### Identifying crystals that contain tungsten with a target density

The aim is to identify, from 12 crystals that contain tungsten, a crystal whose density equals 6.370 g/cm³ with a tolerance of 0.100 g/cm³. Candidates are calculated one after another with rev-vdW-DF2 in VASP.

For each candidate, the mean atomic mass is available in advance and is shown below.

```
candidate   structure  mean atomic mass (u)
PtWTe2Se2        P2/m                132.01
Ti3WTe6Se2       P3m1                104.25
VWP2Cl2         P-6m2                 61.27
WMo3Te3Se5       P3m1                104.11
PtWTe2S2         P3m1                116.37
W3MoSe6S2        P3m1                 98.78
WTeO6            Pmma                 50.93
WSn2Se4S2        P3m1                 89.03
WSiAs2O8           Pm                 40.81
ZrWMo2Se8        Pmm2                 91.56
W4TeSe5S2        P3m1                110.16
WMo3S8             Pm                 60.68
```

In the case of crystals that contain tungsten, earlier work shows that a higher mean atomic mass is largely associated with a higher density, and the search is steered accordingly.

WSiAs2O8 is calculated first and gives 4.592 g/cm³. As this falls short of the target, a crystal with a higher mean atomic mass is chosen next: WSn2Se4S2, with 89.03 u, which gives 6.368 g/cm³. The target is reproduced within the tolerance, and this crystal is accordingly selected.